Crystals that contain magnesium screened for a given Debye temperature

Calculations with MACE-MPA-0 in MACE were run one candidate at a time to find which of 13 crystals that contain magnesium had a Debye temperature of 310.9 K, within 20.0 K. We started from the mean nearest-neighbour distance of the candidates, which earlier calculations had already provided, as given below.

| candidate | structure | mean nearest-neighbour distance (Å) |
|---|---|---|
| Mg6TeSe4S | P3m1 | 2.5877 |
| Mg2CdPb | Pmm2 | 3.1392 |
| Mg4Bi2O | I4/mmm | 2.3887 |
| MgSiAs2 | R-3m | 2.6022 |
| Mg4SiSnO8 | P2/m | 1.9591 |
| MgCdSn2O4 | Pm | 2.1066 |
| LiMg2Ag | Heusler | 2.8888 |
| MgZn2CdO4 | C2 | 2.0074 |
| MgZn6O7 | Imm2 | 1.9998 |
| Li6MgCl8 | Fm-3m | 2.5553 |
| Mg4HfSiO8 | C2/m | 1.9220 |
| MgZnCdTeSe2 | Cmc2_1 | 2.5968 |
| MgS | zinc blende | 2.4711 |

For crystals that contain magnesium, earlier results had shown that the mean nearest-neighbour distance and the Debye temperature mostly moved in opposite directions, with a larger mean nearest-neighbour distance giving a lower Debye temperature. We relied on this when choosing.

We started with Mg4Bi2O, which gave 252.9 K. The value fell short of the target, so the search turned to a crystal with a smaller mean nearest-neighbour distance, MgCdSn2O4 at 2.1066 Å. The result was 221.2 K. MgCdSn2O4 did not follow the rule of thumb, and its result ended further from the target. The mean nearest-neighbour distance therefore did not fully decide the outcome, and we carried on. With the result too low, we chose Mg4HfSiO8, whose mean nearest-neighbour distance of 1.9220 Å was smaller. Its calculation gave 601.2 K. A linear estimate from the last two results placed the target near a mean nearest-neighbour distance of 2.0630 Å. The closest remaining candidate was MgZn2CdO4 (2.0074 Å), which gave 326.1 K. This was the crystal we had been looking for, and the search ended there.